For MoSe2 (P6_3/mmc), the question is which biaxial strain in the (0001) plane gives a volume per atom of 20.17 Å³ within 0.09 Å³. Each run is an LDA calculation in Quantum ESPRESSO. The entries for this crystal cover -3, -1.5, 0, +1.5 and +3 % and no other settings.

The search begins at 0 % with a result of 19.32 Å³. The current result is too low, and stretching a crystal usually gives it more volume. The search therefore moves to +1.5 %. This gives 19.76 Å³. Drawing a straight line through the last two runs puts the target near +2.9 %. The closest available setting is +3 %, which gives 20.20 Å³. This satisfies the tolerance. No more settings are tried.